Which of the crystals of space group P-3m1 has the wanted mean nearest-neighbour distance: work so far

Using rev-vdW-DF2 in VASP, we calculate the mean nearest-neighbour distance of 12 crystals of space group P-3m1 one at a time until we find one at 2.6548 Å, within 0.0200 Å. For each candidate we already know the mean atomic mass, as shown below.

| candidate | mean atomic mass (u) |
|---|---|
| ZrSeS | 67.42 |
| Mo2TeS3 | 69.28 |
| PtWSe4 | 115.80 |
| Mg2Ga2Te2S3 | 59.94 |
| WTeS | 114.50 |
| ScBN2 | 20.95 |
| TiTaTe4 | 123.20 |
| Sc2Pb2Se5 | 99.91 |
| Mo5Se6S4 | 72.12 |
| Mg2Sc2Te2S3 | 54.43 |
| Au2Ge2Te5 | 130.80 |
| SnSeS | 76.58 |

A useful guide comes from earlier results for crystals of space group P-3m1: where the mean atomic mass is higher, the mean nearest-neighbour distance is mostly larger as well. For the first candidate, Au2Ge2Te5, the result is 2.9020 Å. Since the value is too high, we picked Sc2Pb2Se5, which has a lower mean atomic mass of 99.91 u. The result is 2.8262 Å. A linear estimate from the two most recent results gives a mean atomic mass of about 30.06 u. The nearest remaining crystal is ScBN2, with 20.95 u, and it gives 1.8439 Å. The last two results define a straight line that reaches the target at a mean atomic mass of about 86.13 u. Among those left, SnSeS is closest (76.58 u), and its result is 2.6543 Å. SnSeS meets the target with 2.6543 Å, after four runs.